## A chosen density sought among crystals that contain silicon

Calculations with PBEsol in VASP 6.6.1 were used to find, among 14 crystals that contain silicon, one whose density is 11.210 g/cm³, within 0.200 g/cm³. One candidate was calculated at a time. The mean atomic mass is already known for every candidate and is listed below:

```
candidate,structure,mean atomic mass (u)
CoNi5Pd2Si8,Pm,49
Ni2SiGe,Pmn2_1,55
SiO2,P4_2/mnm,20
Ti4Al3Si4Ge,C2,38
V3W2MoSi3,I4mm,78
NiSi,C2,43
VSi,rock salt,40
MgZn2Al2Si3N8,Pm,25
Ta3VSi4,Pmmm,88
CoSiC,half-Heusler,33
ZrSi3Ge4,P3m1,58
WSiGe,F222,95
Ni2Ru5Si2Ge2,P3m1,75
Ca2Si2AsP2Cl3,Cm,38
```

Among crystals that contain silicon, earlier results indicate that the density is mostly higher where the mean atomic mass is higher. This served as a guide in the search.

For Ti4Al3Si4Ge, the first candidate, the density came out as 4.239 g/cm³. Too low, so the search moved to a higher mean atomic mass, choosing WSiGe at 95 u. It gave 11.122 g/cm³. With this value the target of 11.210 g/cm³ is reached within the tolerance, and this crystal was taken as the answer after two runs.